Here we search 15 crystals of 5 elements for one whose transverse speed of sound comes to 3.672 km/s within 0.100 km/s. Calculations with PET-MAD-S 1.6 in UPET 0.3.1 are run for one candidate at a time. Earlier calculations already give the mean nearest-neighbour distance of each candidate, as listed in the following table.

```json
[
  {"candidate": "Al5Ga2InAs6N2", "structure": "Pm", "mean nearest-neighbour distance (Å)": 2.2082},
  {"candidate": "Al5In2SbAsP5", "structure": "Cm", "mean nearest-neighbour distance (Å)": 2.4207},
  {"candidate": "Mg4Ga2Ag2Se7S", "structure": "Pm", "mean nearest-neighbour distance (Å)": 2.4453},
  {"candidate": "Cs2InAgClF5", "structure": "I4mm", "mean nearest-neighbour distance (Å)": 2.3792},
  {"candidate": "Zn2AlAgSe2S2", "structure": "Fmm2", "mean nearest-neighbour distance (Å)": 2.3564},
  {"candidate": "CaMgInAgSe4", "structure": "I-4", "mean nearest-neighbour distance (Å)": 2.6200},
  {"candidate": "Mg2Ge2SeC2S", "structure": "Fmm2", "mean nearest-neighbour distance (Å)": 2.1252},
  {"candidate": "Al2Ga3InAsN5", "structure": "P3", "mean nearest-neighbour distance (Å)": 1.9900},
  {"candidate": "Ga2In2SbAsP2", "structure": "P3m1", "mean nearest-neighbour distance (Å)": 2.4958},
  {"candidate": "Al2Ga3InAs2N4", "structure": "P1", "mean nearest-neighbour distance (Å)": 2.0408},
  {"candidate": "TiWMoSnS8", "structure": "P-1", "mean nearest-neighbour distance (Å)": 2.4296},
  {"candidate": "Cd2Hg2TeSeS2", "structure": "Pm", "mean nearest-neighbour distance (Å)": 2.6144},
  {"candidate": "ZrSi3GeSnN8", "structure": "R3m", "mean nearest-neighbour distance (Å)": 1.9101},
  {"candidate": "ZnBeGeSnP4", "structure": "Ama2", "mean nearest-neighbour distance (Å)": 2.2989},
  {"candidate": "Sn2Pb4TeSe2S3", "structure": "Cm", "mean nearest-neighbour distance (Å)": 2.8600}
]
```

Our choice was guided by earlier results for crystals of 5 elements, which show that those with a larger mean nearest-neighbour distance mostly have a lower transverse speed of sound. We begin the search with Zn2AlAgSe2S2 and obtain a transverse speed of sound of 2.280 km/s. Since we are below the target, we look for a smaller mean nearest-neighbour distance. For Al2Ga3InAs2N4 it is 2.0408 Å, and the result is 3.613 km/s. So this is the crystal that was sought, and the search ends at this point.